Minimum direct gap of MgGeO2 (P4mm) as a function of pressure

We asked at which pressure the minimum direct gap of MgGeO2 (P4mm) reaches 2.452 eV, to within 0.004 eV, and answered this with HSE06@PBE calculations in GPAW. We did not relax the structures again. They had already been relaxed with rev-vdW-DF2. The setting can take only the values 0, 1.5, 3 and 6 GPa, and no other values were available for the calculations.

We started at 0 GPa, which gives 2.494 eV.

Because the first run was made at an extreme setting and its value came out too high, the search can move in one direction only. With 3 GPa, the result is 2.453 eV.

With 2.453 eV at 3 GPa, the target is met, after two runs.